Setting the biaxial strain in the (001) plane so that ZrTa5C6 (P2/m) has the required volume per atom

Which biaxial strain in the (001) plane gives ZrTa5C6 (P2/m) a volume per atom of 10.816 Å³, within 0.020 Å³? Runs with PET-OMAD-S in UPET 0.3.1 settle this. Only -3, -2, -1 and 0 % may be used as settings for the runs.

Run 1 at 0 %: 11.181 Å³. So far the result is too high, and stretching a crystal usually gives it more volume. This points to −1 %, where we obtain 11.068 Å³. Linearly, the target would lie at about −3.2 %. The closest setting available is −3 %. It gives 10.826 Å³. The result agrees with the target of 10.816 Å³ within the tolerance, so no further runs are needed.